The aim is to find, among 9 crystals of space group Cm, one whose longitudinal speed of sound is 5.77 km/s within 0.10 km/s. Candidates are done one at a time, with PBEsol in the unnamed code. Earlier calculations provide the volume per atom of every candidate. The table shows them.

| candidate | volume per atom (Å³) |
|---|---|
| Ga4AsP3 | 20.708 |
| Zr4SiGe7 | 17.563 |
| B4AsP3 | 12.019 |
| MgZn3Se4 | 23.284 |
| NbW2CN2 | 10.308 |
| GaCd2AgSeS3 | 23.588 |
| Cd2SeS | 26.355 |
| AlGaInN3 | 12.259 |
| Y2ScAlN4 | 12.312 |

In crystals of space group Cm, volume per atom and longitudinal speed of sound mostly move in opposite directions, according to earlier results. So a larger volume per atom points to a lower longitudinal speed of sound. This guides the choice. First comes Cd2SeS, with a longitudinal speed of sound of 3.83 km/s. This is below the target. A candidate with a smaller volume per atom is needed, and MgZn3Se4 (23.284 Å³) is chosen. It gives 4.34 km/s. The result is below the target, so a crystal with a smaller volume per atom comes next. This is Zr4SiGe7, with 17.563 Å³. Its result is 5.71 km/s. This crystal matches the target. The search ends after three runs.